# A screen of crystals of space group P3m1 by effective hole mass

In this part we want to find which of 11 crystals of space group P3m1 has an effective hole mass of 0.083 mₑ, within 0.020 mₑ. The effective hole mass is calculated for one candidate at a time with PBE in ABINIT. We start from the minimum direct gaps of the candidates, which were calculated before:

```json
[
  {"candidate": "Al5GaN6", "minimum direct gap (eV)": 3.3},
  {"candidate": "Al3InN4", "minimum direct gap (eV)": 1.4},
  {"candidate": "MgZn5Cd2Te8", "minimum direct gap (eV)": 0.9},
  {"candidate": "YScGaN3", "minimum direct gap (eV)": 1.8},
  {"candidate": "Na3Li3As2", "minimum direct gap (eV)": 0.6},
  {"candidate": "Si3GeC4", "minimum direct gap (eV)": 2.7},
  {"candidate": "AlInP2", "minimum direct gap (eV)": 1.4},
  {"candidate": "Al3BN4", "minimum direct gap (eV)": 4.2},
  {"candidate": "Ga4As3P", "minimum direct gap (eV)": 0.4},
  {"candidate": "Zn6Se5S", "minimum direct gap (eV)": 1.2},
  {"candidate": "Si5GeC6", "minimum direct gap (eV)": 3.1}
]
```

Earlier results for crystals of space group P3m1 show that those with a larger minimum direct gap mostly have a larger effective hole mass. We used this to guide which candidate to try.

We started with AlInP2, which gives 0.289 mₑ. The value is above the target, so we picked Ga4As3P, which has a smaller minimum direct gap (0.4 eV). Its result is 0.086 mₑ. That is close enough, so this is the one.